### Setting the share of P replaced by As to reach a chosen mean nearest-neighbour distance in InP (zinc blende)

We want to find the share of P replaced by As at which the mean nearest-neighbour distance of InP (zinc blende) reaches 2.5246 Å, within 0.0040 Å. We answer this with calculations using LDA in VASP. Only the following settings are possible for the runs: 0, 25, 50, 75 and 100 %.

At 75 %, the first run gives 2.5699 Å. That is too high. To find out which way to go, we make a second run at 25 %. The result is 2.5403 Å.

We moved in the right direction but did not reach the target. So we continue to 0 %. The result is 2.5255 Å. This is within the tolerance, and the search is finished.